## A search among films that contain sulfur for a crystal with a given ionisation energy

Among 13 films that contain sulfur, we seek one whose ionisation energy equals 6.62 eV within 0.09 eV, evaluating the candidates one after another with HSE06@PBE in GPAW 26.7.0. The crystal structures used here had been relaxed beforehand with a different method, PBE. For each candidate, the band gap has already been calculated, and these values are collected in the following table.

```
candidate,crystal structure,film,band gap (eV)
Pb3SeS2(110),I4/mmm,6.1 Å,1.944
Pd3Pt3Se2S4(100),–,"9 Å, Se at the surface",0.861
MgCdSeS(11-20),R3m,4.2 Å,3.495
Ge3TeSeS(010),Cm,10.0 Å,1.103
Bi2SO2(101),I4/mmm,7.4 Å,2.847
MgZnSeS(11-20),P3m1,8.1 Å,3.558
Na4SnS4(001),P-42_1c,10.5 Å,3.029
BaPbSeS(11-20),R3m,6.8 Å,1.824
Ga2CS(11-20),R3m,5.3 Å,1.273
Al2SeS(100),Pmn2_1,5.6 Å,1.267
NaNbS2(10-10),P6_3/mmc,5.9 Å,0.586
ZnCdHg2S4(010),Cm,8.2 Å,2.072
CdHgS2(11-20),P3m1,6.3 Å,2.472
```

Previous results for films that contain sulfur suggest that their ionisation energy mostly rises with the band gap, being higher where the band gap is larger. This relation guided which candidates were tried. The first calculation, for MgCdSeS(11-20), yields 6.91 eV. To bring the result down, we choose a crystal with a smaller band gap, Bi2SO2(101) at 2.847 eV, which gives 5.56 eV. The value falls short of the target, so the next candidate has a larger band gap. This is Na4SnS4(001), with 3.029 eV, and it gives 6.64 eV. The search thus ends with this crystal as the one that was sought.